Which of the crystals of space group P2_1/c has the wanted band gap

Goal: a band gap of 2.646 eV, within 0.200 eV. Candidates: 12 crystals of space group P2_1/c. Method: r2SCAN in the unnamed code, one candidate per run.

The volume per atom of every candidate is known from earlier calculations. Here they are.

| candidate | volume per atom (Å³) |
|---|---|
| ZnP4 | 18.4 |
| LiNbO3 | 12.0 |
| Na2Be2O3 | 8.9 |
| Li2SO4 | 11.7 |
| La2YScO6 | 14.3 |
| HfO2 | 11.5 |
| ZrO2 | 11.8 |
| TiO2 | 9.7 |
| PdPtSe4 | 20.0 |
| WO3 | 13.5 |
| Ag2SO3 | 14.6 |
| ZrSe2 | 23.8 |

We choose by volume per atom. For crystals of space group P2_1/c, a larger volume per atom has mostly gone with a smaller band gap.

ZnP4 is calculated first. Its band gap is 0.290 eV. Too low. Next is La2YScO6, whose volume per atom is smaller (14.3 Å³). The result is 4.736 eV. The last two results give a straight line. The target lies at a volume per atom of about 16.2 Å³. Of the candidates left, Ag2SO3 is closest (14.6 Å³). It gives 2.534 eV. This crystal fits. The search stops here.